The goal is a formation energy of -0.310 eV/atom for W3Mo3B2P2 (Amm2), within 0.008 eV/atom. We vary the share of Mo replaced by Ta and calculate each setting with PBEsol in GPAW. Only 0, 33.3, 66.7 and 100 % are available as settings for the runs.

At 100 %, the first calculation yields -0.458 eV/atom. Our first run sits at an extreme setting, and its value comes out too low. Only settings on one side remain, so we try 66.7 % next, which gives -0.414 eV/atom.

We keep going the same way and try 33.3 %, which gives -0.347 eV/atom. A straight line through the last two points meets the target at roughly 15 %. At 0 %, the nearest setting, we get -0.307 eV/atom. The result falls within the tolerance, and we stop after four runs.